# Finding the share of Ca replaced by Ba that gives CaBiS2F (single layer) a target lattice parameter a

The task is to find the share of Ca replaced by Ba at which the lattice parameter a of CaBiS2F (single layer) reaches 4.16 Å, within 0.01 Å. Each run is a PBE calculation in the unnamed code. Only the settings 0, 25, 50, 75 and 100 % are supported for runs.

The initial run is made at 50 % and gives 4.07 Å. This is too low, and one run does not show which way to go. A second run at 75 % gives 4.11 Å. The direction was right, the step too small. Continuing to 100 % gives 4.16 Å. The search ends at 100 %, where the result of 4.16 Å is within the tolerance.